Goal: find the pressure at which the band gap of BaCaW2O8 (I-4) reaches 6.601 eV, within 0.010 eV. We run PBE0@PBE calculations in GPAW. Before these calculations, another method, r2SCAN, relaxes the crystal structures. We can run the calculations only at 0, 5, 10 and 15 GPa.

We start at 5 GPa and get 6.798 eV. Above target, direction unknown. Second run at 15 GPa: 6.600 eV. The value is close enough to 6.601 eV, so the search closes after two runs. For exactly 6.601 eV, interpolation between runs suggests about 14.95 GPa.